At which biaxial strain in the (001) plane does the in-plane stress of Ba2HfTiO6 (P4/mmm) come to 5.7 GPa, within 0.6 GPa? Calculations with HISS, run in the unnamed plane-wave code, are used to answer this. Runs are restricted to the settings -1.5, -0.75, +0.75 and +1.5 %.

A first run at -1.5 % gives -6.3 GPa. So far the result is too low. It is known that more stretching needs more tensile stress. The next setting was therefore +0.75 %, which gave 2.8 GPa. A straight line through the last two runs reaches the target at about +1.47 %. The nearest available setting, +1.5 %, gives 5.4 GPa. This is within the tolerance of the target, and the search ends.